This study identifies, by calculation, the biaxial strain in the (10-10) plane required for the volume per atom of NaLiTaNbO6 (R3) to equal 11.835 Å³ within 0.020 Å³. All runs use PBE as implemented in SIESTA. No settings other than -1, 0, +1 and +2 % were included in the calculations.

At 0 %, the first run returns 11.673 Å³.

The result to date is too low. It is established that stretching a crystal usually gives it more volume, so the search continues with +1 %, for which a value of 11.836 Å³ is obtained.

Agreement with 11.835 Å³ is thus achieved within the tolerance, concluding the search after two runs.

The interpolated setting for exactly 11.835 Å³ is approximately +0.99 %.